Effect of biaxial strain in the (001) plane on the volume per atom of Mg2Zn3O5 (Imm2)

The aim is to find the biaxial strain in the (001) plane at which the volume per atom of Mg2Zn3O5 (Imm2) reaches 11.885 Å³, within 0.006 Å³. This is determined by calculations with PBEsol in VASP. Results may be obtained at -1, -0.5, 0, +0.5 and +1 %, but not at intermediate or other settings.

A first calculation at 0 % gives a value of 11.857 Å³. At this stage the result was too low. It is known that stretching a crystal usually gives it more volume. Accordingly, the search moved to +0.5 %, where the calculated value was 11.883 Å³. This result lies within the tolerance, and the search ended.